# Searching point defects in crystals that contain selenium for a given change in volume per atom

Target: a change in volume per atom of 1.918 %, within 0.200 %. Candidates: 16 point defects in crystals that contain selenium. Each is calculated in turn with CHGNet 0.3.0+D3(BJ), using the chgnet package. The distance to the site's neighbours of each candidate is known from earlier calculations and listed below.

| candidate | crystal structure | defect | mean distance to neighbours (Å) |
|---|---|---|---|
| Bi2Se3 | R-3m | 16.7% Cl, −1% biaxial strain in the (0001) plane | 2.851 |
| Sn4Se3S5 | P3m1 | 25% Bi | 2.898 |
| Sn4Se5S3 | Cm | Br-doped, cell of 24 atoms | 2.890 |
| SiSeS | P3m1 | Ga-doped, cell of 27 atoms | 2.486 |
| Sn3Se4S2 | P-3m1 | Cl-doped, cell of 36 atoms | 2.731 |
| InSe | R3m | 25% Ir | 2.479 |
| Ga4SeS3 | P3m1 | Ge-doped, cell of 32 atoms | 2.449 |
| WMoTeSe3 | P3m1 | V-doped, cell of 24 atoms | 2.521 |
| BaAgSeF | P4/nmm | Rb-doped, cell of 32 atoms | 2.766 |
| WMoSe4 | P-6m2 | As-doped, cell of 24 atoms | 2.541 |
| Hg6TeSe3S2 | P3m1 | Br-doped, cell of 48 atoms | 2.881 |
| ZrHfSe2S2 | P3m1 | N-doped, cell of 24 atoms | 2.063 |
| Hg3SeS2 | C2 | P-doped, cell of 24 atoms | 2.434 |
| AlCuSeS | Cm | 25% Cl, −2.25% biaxial strain in the (11-20) plane | 2.556 |
| Mo4Se5S3 | Cm | 20% P | 2.425 |
| Sn2SeS3 | Cm | 16.7% Cl | 2.777 |

Guide: among point defects in crystals that contain selenium, earlier results link a larger distance to the site's neighbours with a larger change in volume per atom in most cases. Cl-doped Sn3Se4S2 is calculated first and gives 0.650 %. The result is below the target. A larger distance to the site's neighbours is needed, so Bi2Se3 with 16.7% Cl (2.851 Å) comes next and gives 1.041 %. The value falls short of the target, so the choice moves to a larger distance to the site's neighbours. Sn4Se3S5 with 25% Bi (2.898 Å) gives 1.848 %. This matches the target of 1.918 %, so this crystal is the one sought. The search ends after three runs.